The task is to find the pressure at which the mean nearest-neighbour distance of AlRuSb2O6 (C2/m) reaches 1.933 Å, to within 0.003 Å. Calculations with PET-OMat-S in UPET 0.3.1 are used to answer it. Calculations can only be run at the following settings: 0, 3, 6 and 12 GPa.

Starting at 0 GPa, the value obtained is 1.957 Å. With the current result too high, the search moves to 3 GPa, because pressure usually brings the atoms closer together. The new value is 1.948 Å.

The last two runs, joined by a straight line, point to about 8.0 GPa. The run at 6 GPa, the nearest available, gives 1.939 Å. Still short of the target, though moving towards it. At 12 GPa, further on, the result is 1.925 Å. No available setting is acceptable. The results for 6 GPa and 12 GPa, adjacent in the range, lie either side of the target of 1.933 Å but both outside tolerance. 6 GPa gives the nearer value, 1.939 Å, and linear interpolation suggests about 8.6 GPa.